Among 13 crystals of space group C2/c that contain oxygen, I searched for a density of 9.8 g/cm³ within 0.2 g/cm³, running SevenNet-l3i5 in SevenNet for one candidate at a time.

The table lists the candidates and their mean atomic mass, which is known in advance.

```
candidate  mean atomic mass (u)
CaCdSi2O6                 30.47
LiTaGeO5                  42.56
CaSn2O5                   44.69
SbO2                      51.25
LuScSi2O7                 35.28
Ca2In2O5                  43.31
Al2SiO5                   20.26
CaPb2O5                   66.81
LuTaO4                    69.99
CaGe2O5                   33.17
LuYSi2O7                  39.28
Hf2N2O                    80.20
CaSi2O5                   22.03
```

Previous results for crystals of space group C2/c that contain oxygen say that a higher mean atomic mass mostly means a higher density, at least within this group. The search relies on that.

1. The calculated density of Ca2In2O5, the first candidate, is 5.1 g/cm³.
2. The result is too low. Hf2N2O, whose mean atomic mass is 80.20 u and so higher, gives 10.5 g/cm³.
3. A straight line through the last two results puts the target at a mean atomic mass of about 75.42 u. The closest remaining candidate is LuTaO4 (69.99 u), which gives 9.7 g/cm³.

This crystal meets the target within the tolerance. Total: three runs.